This search looks for the strain along [010] under uniaxial stress at which the volume per atom of Zr3Ti3C2N4 (Cm) equals 11.112 Å³, with a tolerance of 0.009 Å³. The calculations are done with r2SCAN in VASP. Only the settings 0, +1, +2 and +3 % can be computed.

Starting at +2 %, the calculation returns 11.236 Å³.

The value so far is too high. Since stretching a crystal usually gives it more volume, the next setting is +1 %. It gives 11.174 Å³.

The last two runs, joined by a straight line, meet the target near 0.0 %. Of the available settings, 0 % is closest. It gives 11.112 Å³.

This is within the tolerance, and the search ends.